Here we search for the pressure that brings the mean nearest-neighbour distance of ZnS (zinc blende) to 2.254 Å, to within 0.004 Å. Each trial is a calculation with PET-OMAD-S in UPET. Only 0, 2.5, 5, 7.5 and 10 GPa are available as settings for the runs, and any answer must be chosen from among them.

A first run at 0 GPa gives us 2.320 Å. With a value that is too high, we can use what physics tells us to pick the next setting. In this case pressure usually brings the atoms closer together, which points toward 5 GPa, and that setting gives 2.276 Å. Using a straight line through the last two points, we estimate that the target lies at about 7.5 GPa. The run at 7.5 GPa, the nearest available setting, yields 2.257 Å. The result lies within the tolerance, which means the search is finished. Reaching 2.254 Å took three runs.